The question here is at which biaxial strain in the (001) plane the in-plane stress of Al2Os (I4/mmm) comes within 0.60 GPa of 5.36 GPa. I answered it with PBE calculations in CP2K 2026.2. Only the settings -1.6, -0.8, +0.8 and +1.6 % are open to calculation here.

The first run, at −1.6 %, gives −6.30 GPa. So far the value is too low. Since more stretching needs more tensile stress, I moved to +0.8 %, which gives 2.93 GPa.

Taking the last two runs and joining them by a straight line gives about +1.43 % for the target. Running +1.6 %, the closest available, gives 5.70 GPa. This is within the tolerance, so I ended the search here.